Search over strain along [1-100] under uniaxial stress for SiC (R3m): the mean nearest-neighbour distance should come to 1.867 Å within 0.001 Å. Calculations: r2SCAN, VASP. Calculations can be done at -1.6, -0.8, 0, +0.8 and +1.6 % only.

Starting at 0 %, the result is 1.884 Å. The value so far is too high. Since stretching a crystal usually moves its atoms apart, the next setting is -1.6 %, which gives 1.868 Å. That is near enough to 1.867 Å, so the search ends after two runs.